Goal: a maximum atomic spin moment of 1.937 μB (within 0.010 μB) for FeCo2NiB2 (Cm), reached by changing the biaxial strain in the (010) plane. Calculations were done with PBEsol in SIESTA. Runs were only possible at -2, -1, 0, +1 and +2 %.

A first run was made at 0 % and gave 1.989 μB. Too high. With only one point the direction was unclear, so we ran a second calculation at -2 %, which gave 1.879 μB. From a linear estimate through the last two runs, the target lay at about -0.9 %. We ran the nearest available setting, -1 %, and got 1.931 μB. With that, the target was met and the search was closed.